**Searching crystals of space group C2/c for a given density of states near the Fermi level**

Here the search is over 8 crystals of space group C2/c for a density of states near the Fermi level of 0.946 states/eV per atom, allowing 0.030 states/eV per atom. The calculations are done one at a time with PBE in GPAW.

From earlier calculations, the volume per atom of each candidate is already known:

| candidate | volume per atom (Å³) |
|---|---|
| Ga | 19.297 |
| In2AuSn2 | 25.798 |
| TaNbW2 | 16.948 |
| PtRu2 | 14.320 |
| Ru2Mo | 14.390 |
| TiSiGe | 15.169 |
| RhRu2 | 13.839 |
| Co2Ir | 12.230 |

Earlier results for crystals of space group C2/c suggest that a larger volume per atom usually goes with a lower density of states near the Fermi level, and we use that to guide the choice. The first candidate, TaNbW2, gives 0.754 states/eV per atom. This is too low. Going to a smaller volume per atom leads to Ru2Mo, at 14.390 Å³, which gives 0.872 states/eV per atom. The linear estimate from the last two results is a volume per atom of roughly 12.786 Å³. Co2Ir, with 12.230 Å³, is the closest of those left, and its result is 1.296 states/eV per atom. A linear estimate based on the last two results points to a volume per atom of around 14.013 Å³. I took RhRu2, whose volume per atom of 13.839 Å³ is closest, and got 0.940 states/eV per atom. So this is the one, and the search ends after four runs.